### Tuning the strain normal to the plane of Si3Ge3N8 (R3) through the biaxial strain in the (0001) plane

At which biaxial strain in the (0001) plane does the strain normal to the plane of Si3Ge3N8 (R3) come to 0.8 %, within 0.1 %? This question is answered here with PET-MAD-S 1.6 calculations in UPET. Only the settings -1.6, -0.8, +0.8 and +1.6 % were available for the runs.

A first run was made at +0.8 % and gave -0.4 %. Physics gives a clear hint here: a crystal that is stretched in a plane usually gets thinner across it. With the value too low, the next setting to try was -0.8 %, and it produced 0.4 %. The last two runs give a straight line that meets the target at roughly -1.60 %, and the run at the closest available setting, -1.6 %, gives 0.8 %. That is within the tolerance, so this run concluded the search.